To see where the mean nearest-neighbour distance of AlGaO3 (R-3) comes to 1.877 Å within 0.002 Å, I varied the pressure and calculated each case with PBE in Quantum ESPRESSO. Runs are possible only at 0, 4, 8 and 12 GPa.

Starting at 0 GPa, I got a value of 1.901 Å. The value so far was too high. Since pressure usually brings the atoms closer together, I knew which side to go to, and the next run at 4 GPa gave 1.889 Å. A linear estimate from the two latest runs gives about 8.0 GPa. The nearest available setting is 8 GPa, and there the result was 1.878 Å. Close enough to the target, so I stopped here.